Candidates from a set of 14 single layers that contain oxygen are calculated in turn, with r2SCAN in VASP, until one has an electron affinity within 0.200 eV of 1.225 eV. All structures had been relaxed with PBE before these calculations.

Values of the band gap from earlier calculations are given below for all candidates.

| candidate | band gap (eV) |
|---|---|
| SrGeO2 | 2.8 |
| CaZnH4O4 | 3.5 |
| CaCdH4O4 | 3.5 |
| LaBiS2O | 1.2 |
| Hg2MoO4 | 2.6 |
| CrHg2O4 | 2.0 |
| CaMgH4O4 | 4.2 |
| BaGeO2 | 2.5 |
| LaBiSe2O | 1.1 |
| CaHgH4O4 | 2.3 |
| ZnO | 1.1 |
| BrO3 | 1.3 |
| GePbO2 | 2.7 |
| LaBiSeSO | 1.1 |

Previous results for single layers that contain oxygen relate the two properties. Those with a larger band gap mostly have a smaller electron affinity, and this directs the choice. The calculation for CrHg2O4, the first candidate, yields 5.822 eV. A value above the target calls for a larger band gap. The choice is CaMgH4O4, whose band gap is 4.2 eV, and its result is 0.808 eV. Since the value is too low, the search moves to a smaller band gap. CaZnH4O4, with 3.5 eV, gives 1.101 eV. This crystal is the one sought, and the search ends.